Crystals that contain niobium screened for a given density

Calculations with PBEsol in GPAW were made, one candidate at a time, to find which of 10 crystals that contain niobium had a density of 6.58 g/cm³ within 0.50 g/cm³.

Known values of the mean atomic mass for the candidates were as follows:

<table>
<tr><th>candidate</th><th>structure</th><th>mean atomic mass (u)</th></tr>
<tr><td>Li2TiNb</td><td>P4/mmm</td><td>38.66</td></tr>
<tr><td>TaNbW2Si8</td><td>Cmmm</td><td>72.18</td></tr>
<tr><td>NbW2</td><td>I4/mmm</td><td>153.53</td></tr>
<tr><td>Ta4NbMoC6</td><td>Cm</td><td>82.06</td></tr>
<tr><td>K3NbO8</td><td>I-42m</td><td>28.18</td></tr>
<tr><td>TaNbW2</td><td>F-43m</td><td>160.38</td></tr>
<tr><td>TaNbAl2O8</td><td>Cm</td><td>37.98</td></tr>
<tr><td>TaNb2WP4</td><td>Amm2</td><td>84.31</td></tr>
<tr><td>Ta3Nb3C2S4</td><td>P-3m1</td><td>81.15</td></tr>
<tr><td>NbRh3</td><td>Cu3Au type</td><td>100.41</td></tr>
</table>

Among crystals that contain niobium, earlier results had shown that the density was mostly higher where the mean atomic mass was higher. The candidates were picked with this in mind.

NbRh3 came first and gave a density of 11.67 g/cm³. This was too high, so a crystal with a lower mean atomic mass came next: Li2TiNb, whose mean atomic mass was 38.66 u. It gave 4.27 g/cm³. Drawing a straight line through the last two results gave a mean atomic mass of about 57.94 u. TaNbW2Si8, at 72.18 u, was closest among those left and gave 8.61 g/cm³. No untried candidate was found with a mean atomic mass between 38.66 u and 72.18 u, the range in which the results and the search rule placed the wanted crystal. The nearest value recorded was 8.61 g/cm³, for TaNbW2Si8. The search was closed at that point.